# Finding the share of O replaced by N that sets the lattice parameter a of BaTiO3 (R3m)

The target is a lattice parameter a of 5.655 Å for BaTiO3 (R3m), with a tolerance of 0.002 Å. The share of O replaced by N is varied, and each setting is calculated with PBEsol in Quantum ESPRESSO. Only the values 0, 4.76, 8.33 and 16.67 % can be sampled in the calculations.

At 0 %, the first run gives 5.649 Å.

Run one used the outermost setting, and the value came out too low. The remaining settings are all on one side. The search moved to 4.76 %. This run gave 5.655 Å. This result lies close enough to the target of 5.655 Å. The search stops after two runs.